This memo records a search for the share of Ca replaced by La at which CaAl2 (cubic Laves) reaches a lattice parameter a of 7.979 Å, give or take 0.002 Å. All runs use PBE+D4 in CP2K. Runs are available only at 0, 6.25, 12.5 and 25 %.

A first calculation at 12.5 % yields 7.960 Å. Too low. A single run gives no direction, so I added a run at 25 % and got 7.979 Å. That is within tolerance, so I stopped there.